To find the strain along [001] under uniaxial stress that gives SiGe (Pmma) a mean nearest-neighbour distance of 2.4044 Å (within 0.0007 Å), we ran a series of PBE calculations in Quantum ESPRESSO. Keep in mind that the calculations are available at 0, +1.2, +2.4 and +3.6 % and at no other settings.

At +2.4 %, the result is 2.4138 Å. The current value is too high, and stretching a crystal usually moves its atoms apart. This points to 0 % as the next setting. The run gives 2.4043 Å. This is acceptably close to the target of 2.4044 Å, so the search is complete. By interpolation between the runs, the value would hit 2.4044 Å exactly at roughly +0.03 %.